# Searching crystals of space group P3m1 for a target mean nearest-neighbour distance

Among 11 crystals of space group P3m1, we want the one that reaches a mean nearest-neighbour distance of 2.465 Å, within 0.010 Å. We compute the mean nearest-neighbour distance with SCAN in VASP, one crystal after another. The table gives the mean atomic mass of each candidate, which we know from the start:

```
candidate   mean atomic mass (u)
Cr4MoAs4C                  61.56
InAg                      111.34
TiTaNbN3                   60.62
Zn3Se2S                    64.36
Al3Sb2N                    56.41
Ge7Sn                      78.39
Al3P2N                     26.15
NbSiC2                     36.25
SiGe3                      61.49
Al3As2N                    40.80
Ga2In2As3P                 78.10
```

Earlier results for crystals of space group P3m1 show that those with a higher mean atomic mass mostly have a larger mean nearest-neighbour distance. We use that to pick which candidate to try. Our first calculation, for Al3As2N, gives a mean nearest-neighbour distance of 2.173 Å. That lands too low. We choose Ga2In2As3P, which has a higher mean atomic mass of 78.10 u, and get 2.481 Å. That lands too high. We choose Zn3Se2S, which has a lower mean atomic mass of 64.36 u, and get 2.383 Å. Here the search comes up empty. The rule and the data so far tell us to look for a mean atomic mass between 64.36 u and 78.10 u. We go through the remaining candidates, and none of them lies there. Of all the results, the value for Ga2In2As3P, 2.481 Å, comes nearest.